## Search among crystals that contain arsenic for a target density of states near the Fermi level

Which of 8 crystals that contain arsenic has a density of states near the Fermi level of 0.40 states/eV per atom, within 0.02 states/eV per atom? To answer this, I calculated the density of states near the Fermi level of one candidate after another with HSE06 in the unnamed code. The table below gives the known mean atomic mass for every candidate.

```
candidate  structure  mean atomic mass (u)
Ga3AsN2        I-4m2                    52
In3AsN2        I-4m2                    75
TaAs       rock salt                   128
Al2SbAs       P4/mmm                    63
PtAs       NiAs type                   135
GaAs       rock salt                    72
AlAs            Cmcm                    51
TiVAs         P4/nmm                    58
```

I picked the next candidate using a trend seen in earlier results for crystals that contain arsenic, where those with a higher mean atomic mass mostly also have a higher density of states near the Fermi level.

For the first candidate, AlAs, the calculation gives 0.29 states/eV per atom. The value is below the target. Moving to a higher mean atomic mass, I calculated GaAs, whose mean atomic mass is 72 u, and found 0.49 states/eV per atom. From a linear estimate based on the last two results, the target corresponds to a mean atomic mass near 63 u. The closest remaining candidate is Al2SbAs, with 63 u. Its result is 0.38 states/eV per atom. This crystal is therefore the one I was looking for.